Among 13 sheets that contain selenium, I searched for one whose effective electron mass is 0.18 mₑ to within 0.02 mₑ. Each candidate was calculated separately with r2SCAN in VASP. Before these calculations, I relaxed all structures with PBE+D3(BJ). For each candidate, the minimum direct gap from earlier calculations is as follows.

```
candidate	form	minimum direct gap (eV)
As2Se3	3 layers	1.4
Bi2Sb4Te6Se3	single layer	1.2
SnSeS	single layer	1.7
BiSb3Te2Se4	2 layers	0.7
Mo2SeS3	single layer	1.8
ZrSe2	single layer	1.4
HfSeS	3 layers	1.8
MgIn2Se4	single layer	1.3
WMoSe4	3 layers	1.4
GeSn2Se6	2 layers	0.8
Zr2Hf2Se3S5	single layer	1.0
SnSe2	single layer	1.4
MoSe2	single layer	1.7
```

Earlier results for sheets that contain selenium show that those with a larger minimum direct gap mostly have a larger effective electron mass. I use this to guide the choice.

I started with Mo2SeS3 and obtained 0.52 mₑ. The result is above the target. Next came Bi2Sb4Te6Se3, with a smaller minimum direct gap of 1.2 eV, which gave 0.12 mₑ. From a straight line through the last two results, the target lies at a minimum direct gap of about 1.3 eV. The run for MgIn2Se4, the nearest remaining candidate at 1.3 eV, gave 0.19 mₑ. That matches the target of 0.18 mₑ within the tolerance, so this is the crystal I was after.